For WMoO6 (single layer), the film height depends on the biaxial strain in its plane. The aim is a film height of 6.422 Å, within 0.010 Å. We calculate it with r2SCAN in VASP 6.6.1. The choice of setting is limited. A run can be made at -1, 0, +1 and +2 % only.

The first run, at +2 %, gives 6.215 Å. The value from the first run is too low. That run used the outermost setting, so nothing lies further in that direction. We therefore turn to +1 %, and obtain 6.281 Å.

On a linear estimate, the target lies at about -1.1 %. The nearest setting we can use is -1 %. There the value is 6.415 Å. This meets the target. At -1 %, the value is 6.415 Å, close enough to 6.422 Å. The search took three runs.